**Finding the right share of Ca replaced by Ba for the mean nearest-neighbour distance of CaBiS2F (single layer)**

In this part we want to find the share of Ca replaced by Ba at which the mean nearest-neighbour distance of CaBiS2F (single layer) reaches 2.535 Å, within 0.003 Å. To answer this we ran calculations with PBE in the unnamed code. The calculations could be done at 0, 25, 50, 75 and 100 % only.

The run at 100 % comes out at 2.638 Å. The value from the first run, at the extreme setting, was too high. With only one direction left to go, we moved on to 50 %. This run gave 2.544 Å.

The last step went the right way but not far enough, so we went on to 25 %. It gives 2.529 Å. We could not find a setting that hits 2.535 Å within the tolerance. It sits between the results of the neighbouring settings 25 % and 50 %. Of these, 25 % comes closest with 2.529 Å. Drawing a straight line between them suggests the target would be reached at about 35 %.